This entry searches 14 point defects in crystals that contain aluminium for a maximum gap near the Fermi level of 4.75 eV. A deviation of 0.10 eV is accepted. Each candidate is calculated in turn with r2SCAN+D4 in the unnamed code.

The table below lists one value per candidate. That value is the distance to the site's neighbours, taken from earlier calculations.

```
candidate	crystal structure	defect	mean distance to neighbours (Å)
AlAgO2	R-3m	P-doped, cell of 52 atoms	2.33
AlGaCu2S4	I-42m	Br-doped, cell of 32 atoms	2.67
Al2In2SbAs3	Pmm2	Se-doped, cell of 32 atoms	2.66
AlGaBAs3	P3m1	Si-doped, cell of 54 atoms	2.35
AlIn4As2P3	R3m	S-doped, cell of 30 atoms	2.63
AlInP2	P-4m2	Ga-doped, cell of 32 atoms	2.38
Al4SbAs2P	P-42m	N-doped, cell of 64 atoms	2.02
Al2CuAgTe4	I-4	P-doped, cell of 32 atoms	2.33
AlN	wurtzite	Cd-doped, cell of 72 atoms	2.15
ZnAl2O4	spinel	Se-doped, cell of 28 atoms	2.31
BaAl2Se2S2	Cccm	O-doped, cell of 28 atoms	1.78
Zn3AlInO6	R3m	Ga-doped, cell of 44 atoms	1.88
AlAg2BS4	I-4	In-doped, cell of 40 atoms	2.43
LiAlO2	P4_12_12	25% Mg	2.03
```

This search draws on earlier results for point defects in crystals that contain aluminium. In those, the maximum gap near the Fermi level was mostly smaller when the distance to the site's neighbours was larger. The next candidate is chosen accordingly.

1. The search starts with Cd-doped AlN. The result is 4.18 eV.
2. A result that is too low calls for a smaller distance to the site's neighbours. The candidate LiAlO2 with 25% Mg has 2.03 Å. It yields 4.72 eV.

This result meets the target of 4.75 eV. The search ends with this crystal.